Screening of crystals of space group I4/mmm for a wanted elastic constant C12

An elastic constant C12 of 40 GPa, to within 8 GPa, is the aim of a search among 11 crystals of space group I4/mmm. Candidates are calculated one at a time with MACE-MPA-0 in MACE.

The candidates are listed below together with their volume per atom, taken from earlier calculations.

```
candidate  volume per atom (Å³)
Al2Cu                    14.597
TaNb4N5                  11.053
Au8Pt                    17.749
Zr2VN3                   11.375
ZrMn4Al8                 14.503
Ba2HfTe4                 38.591
Hf3CN2                   11.823
CaS2                     25.177
SrGe4                    23.339
Ti2RuMo2                 15.485
HfTa2C3                  11.567
```

For crystals of space group I4/mmm, a larger volume per atom has mostly been found together with a lower elastic constant C12. The next candidate is chosen on this basis. The search starts with Ti2RuMo2, giving 127 GPa. The result exceeds the target, and a candidate with a larger volume per atom is therefore chosen, namely SrGe4 (23.339 Å³). It yields 51 GPa. Linear estimation from the last two results gives a volume per atom of about 24.476 Å³. The nearest remaining candidate, CaS2 (25.177 Å³), is calculated and gives 43 GPa. This crystal is therefore the one sought, and the search is ended.